# Searching crystals that contain aluminium for a target effective hole mass

We want a crystal with an effective hole mass of 0.20 mₑ, give or take 0.02 mₑ, from a set of 10 crystals that contain aluminium. Each candidate gets its own WC calculation in GPAW.

We have the minimum direct gap for all candidates from earlier calculations. They are listed here.

```json
[
  {"candidate": "AlInHgTe2S2", "structure": "C2", "minimum direct gap (eV)": 0.75},
  {"candidate": "GaAlAs2", "structure": "R3m", "minimum direct gap (eV)": 0.78},
  {"candidate": "AlB2N3", "structure": "Imm2", "minimum direct gap (eV)": 3.15},
  {"candidate": "Al3AsP2", "structure": "P3m1", "minimum direct gap (eV)": 2.34},
  {"candidate": "AlCu2BSe4", "structure": "I-4", "minimum direct gap (eV)": 1.34},
  {"candidate": "AlP", "structure": "zinc blende", "minimum direct gap (eV)": 3.12},
  {"candidate": "Al2Ga2SbAs2P", "structure": "Aem2", "minimum direct gap (eV)": 0.73},
  {"candidate": "ZnAlInTe2S2", "structure": "C2", "minimum direct gap (eV)": 0.94},
  {"candidate": "Al2CO", "structure": "I-42d", "minimum direct gap (eV)": 2.21},
  {"candidate": "GaAlSb2", "structure": "R3m", "minimum direct gap (eV)": 0.31}
]
```

For crystals that contain aluminium, the minimum direct gap and the effective hole mass have mostly risen together in earlier results. So we pick candidates with that in mind. The search opens with AlB2N3, whose effective hole mass is 0.77 mₑ. That is above the target. A crystal with a smaller minimum direct gap should help, so ZnAlInTe2S2 (0.94 eV) is next, giving 0.29 mₑ. By a linear estimate, the target needs a minimum direct gap of about 0.53 eV. Among the remaining crystals, Al2Ga2SbAs2P is closest at 0.73 eV. Its result is 0.16 mₑ. Drawing a straight line through the last two results, the target should lie near a minimum direct gap of 0.79 eV. The closest remaining candidate is GaAlAs2 (0.78 eV), which gave 0.17 mₑ. After four runs, nothing fits. Judging from the results and the search rule, the minimum direct gap we need should lie between 0.78 eV and 0.94 eV, and no candidate left to try has a value there. Nearest was GaAlAs2, with 0.17 mₑ.